The question considered here is at which pressure the mean nearest-neighbour distance of TaSiSnC (Pmm2) reaches 2.086 Å, to within 0.003 Å. It is answered by calculations with PBE in GPAW. Calculations can be performed only at the following settings: 0, 5, 10 and 20 GPa.

A first calculation at 0 GPa yields 2.147 Å.

At this stage the result is too high. It is known that pressure usually brings the atoms closer together, and the search therefore moves to 10 GPa, where the value is 2.113 Å.

A linear estimate from the last two results places the target near 17.9 GPa. The run is therefore made at 20 GPa, the closest setting available, and yields 2.085 Å.

The deviation from the target is within the tolerance, and the search ends here.

For reference, every run is collected below in the order of execution.

```
pressure (GPa),mean nearest-neighbour distance (Å)
0,2.147
10,2.113
20,2.085
```